**Au (fcc): density against pressure**

We look for the pressure at which Au (fcc) has a density of 20.374 g/cm³. A deviation of up to 0.060 g/cm³ is accepted. Each run is a PBEsol calculation with VASP. Only the settings 0, 3, 6 and 12 GPa are available for runs.

We start at 0 GPa. The result is 19.237 g/cm³.

So far the result is too low. From physics, pressure raises the density. The next setting is chosen on the side this points to. 6 GPa gives 19.844 g/cm³.

A straight line through the last two runs reaches the target at about 11.2 GPa. The nearest available setting is 12 GPa, which gives 20.378 g/cm³.

That is within the tolerance of the target. The search ends here.